At which share of Sb replaced by As does the maximum zone-centre vibration frequency of GaSb (zinc blende) reach 198.06 cm⁻¹, within 2.00 cm⁻¹? We answer this with calculations using SevenNet-0 in SevenNet 0.13.0. Runs are available at 0, 25, 50, 75 and 100 % and at no other settings.

Starting at 100 %, the calculation returns 217.20 cm⁻¹. The value from the first run, made at the end of the range, is too high. The remaining settings all lie on one side, so 50 % comes next. It yields 197.46 cm⁻¹. That is within the tolerance, and no further runs are needed. An interpolation between the runs puts the exact target of 198.06 cm⁻¹ at about 51.5 %.